Target: a density of 4.73 g/cm³, within 0.10 g/cm³, among 8 crystals of space group I-4m2 that contain nitrogen. Each candidate is calculated in turn with AM05 in SIESTA. Known values of the mean atomic mass for the candidates:

```
candidate,mean atomic mass (u)
Mg4PNCl2,26.6
Ti4CN,36.2
AlGa2N3,34.7
Mg4SbNCl2,38.0
Sc2AlInN4,36.0
Hf2Ti2CN,79.8
LuSc2AlN4,43.5
Ga2InN3,49.4
```

For crystals of space group I-4m2 that contain nitrogen, earlier results show mean atomic masses and densities rising together in most cases, and the choice of candidates follows this.

The first candidate is Ga2InN3, with a density of 6.37 g/cm³.

This is too high, so a crystal with a lower mean atomic mass is next: Ti4CN, at 36.2 u. It gives 4.74 g/cm³.

This crystal satisfies the target within tolerance and is the one sought.